To find which of 10 films with (0001) faces had a surface energy of 0.386 J/m² (tolerance 0.060 J/m²), I calculated the surface energy candidate by candidate using GPAW with PBEsol.

I started from the mean nearest-neighbour distance values that earlier calculations had produced for the candidates:

| candidate | crystal structure | film | mean nearest-neighbour distance (Å) |
|---|---|---|---|
| CdSnO3(0001) | R-3 | 5.0 Å | 2.076 |
| Cd(0001) | hcp | 15.9 Å | 2.994 |
| Na3Bi(0001) | P6_3/mmc | 19.3 Å | 3.152 |
| CaMg2Bi2(0001) | P-3m1 | 22.8 Å | 2.959 |
| Zr3Hf(0001) | P6_3/mmc | 5.1 Å | 2.916 |
| SrCd2As2(0001) | P-3m1 | 22.0 Å | 2.768 |
| RbMo3Te3(0001) | P6_3/m | 9.1 Å | 2.793 |
| Na3Sb(0001) | P6_3/mmc | 9.5 Å | 3.082 |
| Sb(0001) | R-3m | 11.1 Å | 2.912 |
| GaRu3(0001) | P6_3/mmc | 10.8 Å | 2.602 |

In earlier results for films with (0001) faces, the surface energy was mostly lower when the mean nearest-neighbour distance was larger, which I used to pick the next candidate.

My first pick was CaMg2Bi2(0001), with a result of 0.552 J/m². That was too high, so I took a crystal with a larger mean nearest-neighbour distance next: Na3Sb(0001), with a mean nearest-neighbour distance of 3.082 Å. It gave 0.283 J/m². A linear estimate from the previous two results put the target at a mean nearest-neighbour distance near 3.035 Å. Next was Cd(0001), whose mean nearest-neighbour distance of 2.994 Å was the closest left, and it came out at 0.351 J/m². With this crystal inside the tolerance, the search was complete after three runs.